Finding a target maximum zone-centre phonon frequency without LO shift among crystals that contain iron

Which of 9 crystals that contain iron has a maximum zone-centre phonon frequency without LO shift of 245.38 cm⁻¹, within 10.00 cm⁻¹? The maximum zone-centre phonon frequency without LO shift is calculated with PET-OMat-S in UPET 0.3.1, one candidate at a time.

Earlier calculations provide the mean nearest-neighbour distance for each candidate, as listed in the table.

| candidate | structure | mean nearest-neighbour distance (Å) |
|---|---|---|
| Fe2Ni3Pt3 | Pmm2 | 2.5305 |
| FeCoPd2 | Pmm2 | 2.6227 |
| MnFeCo2 | C2/m | 2.4531 |
| Fe3RuN | C2 | 1.9168 |
| Zn2FeW | P4/mmm | 2.6421 |
| Fe3Pt | Cu3Au type | 2.6432 |
| MnFeNi2 | P4mm | 2.4843 |
| Fe3Co5B4 | Amm2 | 2.1074 |
| CeFeCoGe2 | I-4m2 | 2.5075 |

In earlier results for crystals that contain iron, the mean nearest-neighbour distance and the maximum zone-centre phonon frequency without LO shift mostly move in opposite directions. A larger mean nearest-neighbour distance thus points to a lower maximum zone-centre phonon frequency without LO shift. This guides the choice. We start with CeFeCoGe2. The calculated maximum zone-centre phonon frequency without LO shift is 300.79 cm⁻¹. The result is too high. We turn to a larger mean nearest-neighbour distance and choose FeCoPd2 (2.6227 Å). It yields 228.71 cm⁻¹. The result is too low. We turn to a smaller mean nearest-neighbour distance and choose Fe2Ni3Pt3 (2.5305 Å). It yields 241.38 cm⁻¹. The crystal matches the target within the tolerance. The search ends.